## Selecting from crystals that contain phosphorus by elastic constant C33

Among 10 crystals that contain phosphorus, the aim is an elastic constant C33 of 124 GPa within 2 GPa. Candidates are calculated one after another with PET-MAD-S 1.6 in UPET 0.3.1.

Listed below is the mean nearest-neighbour distance for each candidate, as found in earlier calculations.

```
candidate          mean nearest-neighbour distance (Å)
LiNbP2 (R-3m)                                    2.560
NaScAg2P2 (P-62m)                                2.661
Ga5As4P (I-4m2)                                  2.432
Al2InP3 (P3m1)                                   2.394
GaIn2As2P (P3m1)                                 2.513
GaInP2 (P-4m2)                                   2.425
Al2GaAs2P (I-4m2)                                2.422
ZnPbP2 (P-4m2)                                   2.445
Ga2InSb2P (I-4m2)                                2.575
B4SbAs2P (R3m)                                   2.052
```

Earlier results for crystals that contain phosphorus show that those with a larger mean nearest-neighbour distance mostly have a lower elastic constant C33. This guides the choice of candidates.

For Ga2InSb2P, the first candidate, the result is 80 GPa.

For GaIn2As2P, chosen for its smaller mean nearest-neighbour distance of 2.513 Å after a result that was too low, the calculation gives 124 GPa.

With this crystal found, the search is complete after two runs.